Calculations (rev-vdW-DF2, Quantum ESPRESSO) are used to find at which biaxial strain in the (0001) plane the mean nearest-neighbour distance of AlGe2SbTe5 (P3m1) equals 2.899 Å, to within 0.002 Å. Only the settings -2, -1, 0, +1 and +2 % are available for calculation.

At 0 %, 2.910 Å is obtained.

The value so far is too high. Since stretching a crystal usually moves its atoms apart, the next setting was taken on the side this indicates: −1 %, which gave 2.900 Å. This falls within the tolerance, so no further settings were tried.